**Mean nearest-neighbour distance of ZrTiPb2O6 (I4mm) as a function of strain along [100] under uniaxial stress**

The task is to find the strain along [100] under uniaxial stress at which ZrTiPb2O6 (I4mm) has a mean nearest-neighbour distance of 2.0568 Å, within 0.0010 Å. The runs use PBE in Quantum ESPRESSO 7.5. Only the following settings are available: -1, 0, +1 and +2 %.

The search begins at −1 %, with a result of 2.0408 Å. Because stretching a crystal usually moves its atoms apart and the current value is too low, the next setting to try is +1 %. This yields 2.0569 Å. The result is close enough to the target 2.0568 Å. No further run is needed.